At which share of N replaced by P does the mean nearest-neighbour distance of InN (wurtzite) come to 2.2070 Å, within 0.0200 Å? Calculations with MACE-MPA-0+D3(BJ), run in MACE 0.3.16, are used to settle this. The available settings are 0, 25, 50, 87.5 and 100 %, and runs at any other setting are not possible.

Starting at 100 %, the workflow obtains 2.5603 Å. With the starting setting at the edge of what is available and its result above the target, the search can only proceed in one direction. It moves to 87.5 %, where the calculation returns 2.4325 Å. Following a straight line through the previous two runs, the target should lie near 65 %. The nearest setting that can be used is 50 %, and it yields 2.2635 Å. The last step moved the value in the right direction but not far enough, so the next run goes further, to 25 %, and gives 2.2172 Å. Since the result falls inside the tolerance, the search is complete after four runs.

The table below lists every run described above, in the order in which it was made.

| share replaced (%) | mean nearest-neighbour distance (Å) |
|---|---|
| 100 | 2.5603 |
| 87.5 | 2.4325 |
| 50 | 2.2635 |
| 25 | 2.2172 |